Pressure required for a target mean nearest-neighbour distance in MgCdS2 (R-3m)

This record addresses the following question: at which pressure does the mean nearest-neighbour distance of MgCdS2 (R-3m) reach 2.5546 Å, within 0.0050 Å? The answer is determined by calculations with r2SCAN+D3(BJ) in VASP 6.6.1. Calculations are available only at the following settings: 0, 4, 8 and 12 GPa.

The first run, at 0 GPa, gives 2.6285 Å. As pressure usually brings the atoms closer together, and the value obtained so far was too high, the search continued with 4 GPa. The result was 2.5899 Å. From the last two points, a linear estimate puts the target at roughly 7.7 GPa. The nearest setting is 8 GPa, where the result is 2.5576 Å. As the result falls within the tolerance, the search is complete.